# Selecting from crystals of three elements by effective hole mass

The question here is which of the 10 crystals of three elements comes to an effective hole mass of 1.267 mₑ, to within 0.080 mₑ. Calculations are done one candidate at a time, with PBE+D3(BJ) in CP2K. The candidates and their minimum direct gaps, as obtained in earlier calculations, are as follows:

| candidate | structure | minimum direct gap (eV) |
|---|---|---|
| AlB7N8 | Imm2 | 2.824 |
| AlGa2P3 | P6_3mc | 1.629 |
| AlIn2P3 | I-4m2 | 1.280 |
| Al2AsP | Cm | 1.746 |
| Ga2AsP | Cm | 0.986 |
| Ag3SI | R3 | 0.888 |
| Na3SbO4 | I-43m | 2.413 |
| CsP4F13 | I-4 | 4.892 |
| KBiO2 | R-3m | 1.666 |
| Ga2TeSe | P-3m1 | 0.458 |

Among crystals of three elements, a larger minimum direct gap has mostly gone with a larger effective hole mass in earlier results. The search used this as a guide. First candidate: Al2AsP, 0.337 mₑ. With the result too low, the next choice is AlB7N8, which has a larger minimum direct gap (2.824 eV). The calculation gives 1.260 mₑ. The search ends with this crystal, whose result is within the tolerance.